For TiO2 (P3_121), the aim is to find the biaxial strain in the (0001) plane at which the band gap becomes 3.360 eV, within 0.010 eV. This was done with vdW-DF-C09, using SIESTA. These values were computed on structures that had already been relaxed with PBEsol. Keep in mind that we can run it at -2, -1, 0, +1 and +2 %, and at no other setting.

The first setting tried was 0 %, and it gave 3.428 eV.

That is too high, and from one run alone it isn't clear which way to go, so the second run was at +2 %. It gave 3.356 eV. This result is close enough to 3.360 eV, so no further runs are needed. The search took two runs in total.